Goal: a minimum direct gap of 3.45 eV (tolerance 0.01 eV) for Li2TaNbO6 (R3), by adjusting the strain along [1-100] under uniaxial stress. Method: PBEsol in VASP 6.6.1. The available settings are limited to 0, +0.8, +1.6 and +2.4 %, and I have no runs at any other value.

Starting point: 0 %, result 3.52 eV. I started at the end of the available range and got a value that was too high. That leaves only the settings on one side, and I continued with +1.6 %, which gave 3.45 eV. The result lies within the tolerance of the target, so no further runs are needed.